PBE calculations in VASP 6.6.1 locate the biaxial strain in the (001) plane that gives Ga3InO6 (Cm) a volume per atom of 11.91 Å³, within 0.04 Å³. The setup permits calculations at 0, +1.5, +3 and +4.5 % and at no other settings.

We start at +4.5 % and obtain 12.71 Å³.

The current result is too high, and stretching a crystal usually gives it more volume. The search therefore tries +3 % next and obtains 12.44 Å³.

A straight line through the last two runs reaches the target at about +0.1 %. The nearest available setting is 0 %, which gives 11.92 Å³.

This lies within the tolerance around the target of 11.91 Å³, so the search stops after three runs.